The task: among 17 crystals of space group Pmm2, find one with a Debye temperature of 109 K, within 20 K. Each candidate is calculated in turn with SevenNet-0 in SevenNet 0.13.0.

Each candidate has a known mean nearest-neighbour distance. These values come from earlier calculations and are listed below.

```
candidate      mean nearest-neighbour distance (Å)
Ba4ZrTi2SnO12                                2.144
Ca2TiNbO6                                    2.045
ZnCd2TeSeS                                   2.585
TaNb3Co12                                    2.480
GaAl3As4                                     2.478
Al5BAs6                                      2.353
PdPtTeSe                                     2.505
KLaZr2O6                                     2.203
MnCo2Ni                                      2.455
CsTiSeO                                      2.347
WMoN2                                        2.183
TiMoN2                                       2.151
Al5InAs6                                     2.492
BaHf2PbO6                                    2.199
NiAu2Pd3Sn2                                  2.795
NaZn2TlF6                                    2.182
Sc7GaN8                                      2.084
```

A rule from earlier results applies to crystals of space group Pmm2. Those with a larger mean nearest-neighbour distance mostly have a lower Debye temperature. So the mean nearest-neighbour distance guides the choice. First up: ZnCd2TeSeS, with a Debye temperature of 180 K. Above target, so the search turns to a larger mean nearest-neighbour distance. NiAu2Pd3Sn2 has 2.795 Å and gives 108 K. It meets the tolerance. This crystal is the answer, found after two runs.